Adjusting the strain along [001] under uniaxial stress to reach a required mean nearest-neighbour distance of Pb3TeS2 (I4/mmm)

A mean nearest-neighbour distance of 2.943 Å, within 0.001 Å, is targeted for Pb3TeS2 (I4/mmm) by varying the strain along [001] under uniaxial stress. All runs were made in the unnamed code with r2SCAN+rVV10. Runs can only be performed at the following settings: -1.5, -1, -0.5 and 0 %.

A first calculation was made at 0 %, giving 2.962 Å. The value so far is too high. Since stretching a crystal usually moves its atoms apart, the next run uses -1 %, which gives 2.943 Å. This falls within the tolerance, so the search is complete after two runs.